This section describes a search for the share of N replaced by P that brings the lattice parameter a of AlN (wurtzite) to 3.7406 Å, with a tolerance of 0.0400 Å. All runs use PET-OMAD-S in UPET. Calculations can be performed only at 0, 16.7, 66.7, 83.3 and 100 %.

A first calculation at 66.7 % yields 3.6061 Å.

As the value falls short of the target and the direction of change is not yet known, a further run at 100 % is carried out. It yields 3.8623 Å.

The last two runs are joined by a straight line, which meets the target at roughly 84 %. A run at 83.3 %, the nearest available setting, yields 3.7244 Å.

The target is thereby met within the tolerance, so no further runs are made.